Crystals that contain germanium screened for a given formation energy

The question is which of 14 crystals that contain germanium has a formation energy of −2.625 eV/atom, within 0.090 eV/atom. The formation energy is calculated for one candidate at a time with SevenNet-0 in SevenNet 0.13.0.

Already available for all candidates is the mean atomic mass, as listed below.

| candidate | structure | mean atomic mass (u) |
|---|---|---|
| SiGeO4 | P-6m2 | 27.5 |
| Al2GeSe | I-42d | 51.4 |
| TiSiGe | Fdd2 | 49.5 |
| CoNiSi3Ge | R3m | 45.8 |
| SiGe4Sn3 | R3 | 84.3 |
| Mg4SiGeO8 | I-4 | 23.3 |
| NiRuGe2 | P2_1 | 76.3 |
| Mg2Ge | antifluorite | 40.4 |
| SiGe4Pb3 | P3m1 | 117.5 |
| Ge3As4 | P6_3/m | 73.9 |
| GeSn3O8 | Pmmm | 46.4 |
| SiGe3O8 | Imm2 | 31.2 |
| SiGe3N4O2 | P1 | 33.4 |
| SiGe6Sn | P3m1 | 72.8 |

The candidates were chosen with the help of a trend seen in earlier results for crystals that contain germanium: where the mean atomic mass is higher, the formation energy is mostly higher as well.

For NiRuGe2, the first candidate, a formation energy of −0.327 eV/atom is calculated. Since the value is too high, a lower mean atomic mass is looked for. Mg4SiGeO8 (23.3 u) is chosen and gives −2.569 eV/atom. With this, the sought crystal is found, and no further candidates were calculated.